This exercise looks for an ionisation energy of 4.63 eV, within 0.20 eV, among 12 films with (100) faces. Candidates are run one after the other with LDA in VASP. All structures had been relaxed beforehand with PBEsol.

The table below lists the band gap of each candidate from earlier calculations.

| candidate | crystal structure | film | band gap (eV) |
|---|---|---|---|
| Si3GeC2(100) | Imm2 | 9.6 Å | 0.56 |
| SrCa2F6(100) | I4/mmm | 7.8 Å | 5.77 |
| MgTa2O6(100) | P4_2/mnm | 9.5 Å | 3.26 |
| GeSn(100) | Pmma | 10.8 Å, H-capped | 0.34 |
| GaInO3(100) | C2/m | 12.7 Å | 1.78 |
| ZnCd2SeS2(100) | I-4m2 | 6.1 Å | 1.44 |
| Si2Ge(100) | C2/m | 5.8 Å, H-capped | 1.40 |
| BaCdAsF(100) | P4/nmm | 8.8 Å | 0.90 |
| TaAlO4(100) | C2/m | 17.4 Å | 3.64 |
| AlGaO3(100) | C2/m | 5.8 Å | 3.05 |
| Sr2Ca2SiGe(100) | Pmn2_1 | 9.8 Å | 0.20 |
| GaCu2BSe4(100) | I-4 | 10.8 Å | 0.25 |

Earlier results for films with (100) faces show that those with a larger band gap mostly have a higher ionisation energy. This guides the choice of the next candidate.

The first candidate is AlGaO3(100). Its ionisation energy comes out as 7.17 eV. We need a lower value and therefore a smaller band gap. The next candidate, GeSn(100) (0.34 eV), yields 4.49 eV. This crystal meets the target of 4.63 eV, and the search stops here.